## Finding the pressure that gives Ga2CO (P3m1) a wanted mean nearest-neighbour distance

The question here concerns Ga2CO (P3m1): what pressure brings its mean nearest-neighbour distance to 1.9503 Å, give or take 0.0020 Å? Calculations with PET-MAD-S 1.6, carried out in UPET, provide the answer. For this question we are restricted to runs at 0, 2.5, 5, 7.5 and 10 GPa.

The first run, at 0 GPa, gives 1.9666 Å.

The result up to this point is too high. It is known that pressure usually brings the atoms closer together, so the setting has to be shifted accordingly, and with 5 GPa the calculation gives 1.9491 Å. This lies within the tolerance of the target, so the search ends here.